Which of 10 crystals that contain germanium has a longitudinal speed of sound of 7.117 km/s, within 0.080 km/s? We calculate the longitudinal speed of sound for one candidate at a time, with SevenNet-l3i5 in SevenNet 0.13.0. Here is the volume per atom of each candidate, as known from earlier calculations.

\begin{tabular}{lrr}
\hline
candidate & structure & volume per atom (Å³) \\
\hline
Si5Ge6Sn & P3m1 & 23.2 \\
SiGeSnN4 & I2\_12\_12\_1 & 12.2 \\
SiGeO4 & Cmmm & 8.8 \\
HfGeO4 & I-4m2 & 12.6 \\
WSiGe & Cm & 14.5 \\
Pd3PtGe4 & Pm & 16.8 \\
W3Si5Ge & Cm & 14.0 \\
GeSnO4 & P-42\_1m & 11.2 \\
WMoSi2Ge2 & Cm & 14.5 \\
Si16Ge3C & P1 & 19.8 \\
\hline
\end{tabular}

Among crystals that contain germanium, a larger volume per atom mostly goes with a lower longitudinal speed of sound, as earlier results show. This guides our next pick.

First we calculate Si5Ge6Sn. We get 5.104 km/s. The result lies below the target. The next candidate needs a smaller volume per atom. We take Si16Ge3C (19.8 Å³) and get 7.098 km/s. That matches the target of 7.117 km/s, and we stop here after two runs.